At which pressure does the change in volume per atom of MgZnCd2O4 (Cm) reach -4.226 %, within 1.000 %? We answer this with PET-OMAD-S calculations in UPET. We can only run the calculations at 5, 10, 15 and 20 GPa.

We start at 10 GPa and get -7.571 %.

Since the value is too low and one run cannot tell the direction, we also run at 5 GPa. The result is -4.117 %.

The value lies within the tolerance of the target, so no further runs are needed.

Interpolation between the runs puts the exact value of -4.226 % at roughly 5.16 GPa.